**Finding the biaxial strain in the plane normal to [110] that gives Sn (diamond) a target shortest interatomic distance**

Which biaxial strain in the plane normal to [110] brings the shortest interatomic distance of Sn (diamond) to 2.790 Å, within 0.007 Å? Calculations with r2SCAN in the unnamed code can answer this. The available settings are limited to -4.41, -2.05, 0, +0.2, +0.92, +1.04 and +4.93 %, so the answer has to be taken from among these.

At +4.93 %, the calculation gives 2.887 Å. Because stretching a crystal usually moves its atoms apart, and the current value is too high, the appropriate next step is +0.2 %. The run there gives 2.846 Å. Linearly, the target would be reached at about -6.26 %. The nearest setting available is -4.41 %, and it yields 2.774 Å. Since the target is bracketed by -4.41 % and +0.2 %, I tried 0 %, which lies between them, and obtained 2.844 Å. The results at -4.41 % and 0 % are on either side of the target. A run at -2.05 %, in between, gave 2.809 Å. The target of 2.790 Å falls between the results obtained at the neighbouring settings -4.41 % and -2.05 %. Neither is within the tolerance, so no setting is found. The closest result is the one for -4.41 %, namely 2.774 Å. A linear estimate between the two points gives about -3.33 %.

Below is a summary of every run mentioned above, listed in the order in which it was made.

```
strain (%)  shortest distance (Å)
4.93                        2.887
0.2                         2.846
-4.41                       2.774
0                           2.844
-2.05                       2.809
```